The question now is at which biaxial strain in the (0001) plane the density of FeNi3 (R-3m) reaches 8.6 g/cm³, to within 0.1 g/cm³. I answer it with EAM calculations in LAMMPS 22 Jul 2025. The runs I have available cover -1.5, 0, +1.5 and +3 % and nothing in between.

I begin at 0 %, which gives 9.0 g/cm³. So far the result is too high, and I know that stretching a crystal usually lowers its density. That points me to +3 %. It gives 8.6 g/cm³. That is within the tolerance, so I stop here.